The aim is to find the strain along [0001] under uniaxial stress that brings the minimum direct gap of Cs2GaAgCl6 (P-3m1) to 2.706 eV, to within 0.007 eV. Each run is a calculation with SCAN in GPAW 26.7.0. All structures used here had previously been relaxed with PBE. Calculations are available only at 0, +0.8, +1.6 and +2.4 %.

A first run at +1.6 % yields 2.754 eV. That is too high. To find out which way the value moves, a second run is made at 0 %, and it gives 2.665 eV.

By a linear estimate from the last two runs, the target lies at about +0.74 %. The closest setting that can be used is +0.8 %, and it gives 2.710 eV. The result is within the tolerance, and with that the search is complete after three runs.